We look for the biaxial strain in the (0001) plane at which Zn2CdS3 (R3) has an in-plane stress of 2.3 GPa, within 0.2 GPa, and run PET-MAD-S 1.6 calculations in UPET to find it. We can run the calculations only at -2, -1, +1 and +2 %.

At -1 %, the first calculation yields -1.3 GPa.

With the value too low, we turn to +2 %, because more stretching needs more tensile stress. This run gives 2.3 GPa.

The result falls within the tolerance, and we stop after two runs.